Here the search runs over 14 films with (111) faces. The aim is an ionisation energy of 3.56 eV, within 0.20 eV, and each candidate is calculated separately with PBEsol in GPAW.

The table below lists the band gap of each candidate, as known from earlier calculations.

| candidate | crystal structure | film | band gap (eV) |
|---|---|---|---|
| CaCl2(111) | – | 8 Å, Cl at the surface | 5.22 |
| Mg2Ge(111) | antifluorite | 3.7 Å | 0.64 |
| SnF2(111) | fluorite | 16.7 Å | 2.98 |
| Mg2Si(111) | – | 15 Å, Mg at the surface | 0.38 |
| Li2S(111) | antifluorite | 13.1 Å | 3.48 |
| CaF2(111) | fluorite | 6.3 Å | 6.70 |
| Ca2OsH6(111) | Fm-3m | 16.5 Å | 2.66 |
| Rb2PdCl6(111) | Fm-3m | 5.7 Å | 1.56 |
| Cs2SnBr6(111) | Fm-3m | 12.5 Å | 1.54 |
| Ge4H(111) | – | 13 Å, H-capped, H at the surface | 0.34 |
| Cu2O(111) | Pn-3m | 9.8 Å | 0.56 |
| Cs2TeCl6(111) | Fm-3m | 18.1 Å | 2.62 |
| SrF2(111) | – | 10 Å, F at the surface | 6.48 |
| Ge4Cl(111) | – | 13 Å, H-capped, Cl at the surface | 0.22 |

Within films with (111) faces, earlier results show a larger band gap mostly paired with a higher ionisation energy, and this is what guides the choice here.

1. The search starts with Mg2Si(111). Its ionisation energy is 3.32 eV.
2. The result lies below the target. We therefore turn to a crystal with a larger band gap, namely Mg2Ge(111) (0.64 eV), and obtain 3.54 eV.

This crystal satisfies the search, which ends here after two runs.